For Pd3PtSe4S4 (P-1), the biaxial strain in the (001) plane is varied until the calculated volume per atom equals 19.9 Å³ within 0.1 Å³. All runs use PBEsol in VASP 6.6.1. Calculations are available only at the settings -1.5, 0, +1.5 and +3 %.

The first run, at +3 %, gives 19.6 Å³. The result of the first run, made at an end of the range, is too low. Only settings on one side are left, and +1.5 % comes next, giving 19.9 Å³. The result falls within the tolerance, which ends the search after two runs.